At which biaxial strain in the (0001) plane does the strain normal to the plane of GaMo2C (P6_3/mmc) reach 1.469 %, within 0.300 %? Calculations with PET-OMAD-S in UPET answer this. Runs are possible at -2.4, -1.2, +1.2 and +2.4 %, and not at any setting in between.

A first run is made at -2.4 %. It gives 2.986 %. Here the value is too high, and a crystal that is stretched in a plane usually gets thinner across it. This points to +1.2 % as the next setting, which yields -1.395 %.

A straight line through the last two runs reaches the target at about -1.2 %. The nearest available setting is -1.2 %, which gives 1.424 %. Since this falls within the tolerance, the search is complete after three runs.

The runs described so far are gathered below, listed in the order in which they were performed.

```
strain (%)  normal strain (%)
-2.4                    2.986
1.2                    -1.395
-1.2                    1.424
```